The question is which of 16 crystals that contain lutetium has a density of 8.353 g/cm³, within 0.200 g/cm³. The density is calculated with PBEsol in GPAW 26.7.0, one candidate at a time. The candidates and their known mean atomic masses are as follows.

```
candidate  structure  mean atomic mass (u)
Lu3TlC         Pm-3m                   148
LuAlIn2       P4/mmm                   108
LuNiPtSi2       I4mm                    97
LaLu2ScS6     Pmn2_1                    73
LuCuBrN         P3m1                    83
RbLuTe2         R-3m                   129
LaLuB12        Fm-3m                    32
LuH3O3          P6_3                    32
LuCuIN          P3m1                    95
LuSbAs            C2                   124
LuF3           P-3c1                    58
Lu6ZnInC2     P4/mmm                   125
LuBi2IO4      P4/mmm                    98
KLuF4           R-3m                    48
LuMn4Al8      I4/mmm                    47
LuNbS4        I4_1/a                    66
```

Earlier results for crystals that contain lutetium show a trend. Those with a higher mean atomic mass mostly have a higher density. This guides the choice of candidates. LaLu2ScS6 is calculated first. It gives 5.470 g/cm³. The value lies below the target. So the next candidate should have a higher mean atomic mass. LuSbAs is chosen, at 124 u. Its result is 8.970 g/cm³. Linear estimate: mean atomic mass of about 115 u. Nearest remaining candidate: LuAlIn2, at 108 u. Result: 8.444 g/cm³. The condition is fulfilled by this crystal. No further candidates are examined.